Among 9 crystals that contain palladium, the aim was a Fermi velocity of 2.74 ×10⁵ m/s to within 0.20 ×10⁵ m/s. Each candidate was calculated in turn with PBEsol in Quantum ESPRESSO. The table below lists the volume per atom of each candidate from earlier calculations.

```
candidate          volume per atom (Å³)
Au3Pd (Pmm2)                      16.36
NiCuPdSn (F-43m)                  14.16
LiPd2Pb (Heusler)                 16.24
Co2PdGe (Heusler)                 12.24
HfPd2 (I4/mmm)                    16.45
LiPd2Ge (Heusler)                 13.41
NiPdPtRu (Pmmm)                   13.38
LiPd2Sn (Heusler)                 15.27
FeNi2Pd (R3m)                     11.87
```

Earlier results for crystals that contain palladium showed that those with a larger volume per atom mostly had a higher Fermi velocity, and this guided the choice. We started with NiPdPtRu, which gave 3.02 ×10⁵ m/s. To bring the value down, we picked Co2PdGe, with a smaller volume per atom of 12.24 Å³, and obtained 2.75 ×10⁵ m/s. That matched the target of 2.74 ×10⁵ m/s, so the search stopped after two runs.